We want the strain along [010] under uniaxial stress at which TiNbW2O8 (Pmmm) has a density of 7.89 g/cm³, to within 0.01 g/cm³. To find it we run r2SCAN in GPAW at several settings. Runs are possible only at 0, +1, +2 and +3 %.

At +2 % the result is 7.84 g/cm³.

The value so far is too low. Since stretching a crystal usually lowers its density, the next setting to try is 0 %, which gives 7.93 g/cm³.

Drawing a straight line through the last two points puts the target near +0.9 %. So we go to +1 %, which gives 7.89 g/cm³.

That meets the target of 7.89 g/cm³ within the tolerance, so no further runs are needed.